Which of 13 crystals that contain zinc has a band gap of 1.0 eV, within 0.1 eV? The band gap is calculated with r2SCAN+rVV10 in VASP, one candidate at a time. Before these calculations, all structures were relaxed with PBEsol.

Known values of mean atomic mass for all candidates are as follows.

| candidate | structure | mean atomic mass (u) |
|---|---|---|
| ZnCdWO4 | Pmc2_1 | 61 |
| CaZnS2 | Pmmn | 42 |
| MnZn2Au | P4/mmm | 96 |
| ZnCdH2F2 | Cmmm | 36 |
| Zn2TeSe | P2 | 84 |
| NbZn2BiN4 | Pm | 61 |
| ZnAg | R-3m | 87 |
| Zn4CdS5 | R3m | 53 |
| MgZnO2 | P4/mmm | 30 |
| Sc2ZnGeO6 | I4/m | 32 |
| ZnCd2N2 | I4/mmm | 64 |
| Zn5PbSe4S2 | Cm | 76 |
| Zn5Se2S3 | R3m | 58 |

Earlier results for crystals that contain zinc show that those with a higher mean atomic mass mostly have a smaller band gap, and this guides the choice.

The search begins with Zn5Se2S3, which gives 2.0 eV. Zn2TeSe follows, as its mean atomic mass of 84 u is higher and the last result was too high. The result is 1.0 eV. This matches the target of 1.0 eV within the tolerance, and after two runs the crystal sought has been found.